## Finding the pressure at which NbSi4Ge2C3 (P3m1) reaches a set change in volume per atom

Goal: a change in volume per atom of −4.242 % for NbSi4Ge2C3 (P3m1), within 0.300 %, by adjusting the pressure. All runs use SevenNet-l3i5 in SevenNet 0.13.0. In this workflow I am limited to the settings 3, 6, 9 and 12 GPa.

At 12 GPa, the first calculation yields −8.230 %. Run one was made at the extreme setting and fell short of the target. With the remaining settings all on one side, 9 GPa came next. Its result was −6.409 %. Drawing a straight line through the last two points, I expect the target at about 5.4 GPa. The run at 6 GPa, the nearest setting, gives −4.408 %. At 6 GPa, the result is −4.408 %, which meets the target. The search took three runs.

Below is the full list of runs described above, from first to last.

| pressure (GPa) | change in volume (%) |
|---|---|
| 12 | −8.230 |
| 9 | −6.409 |
| 6 | −4.408 |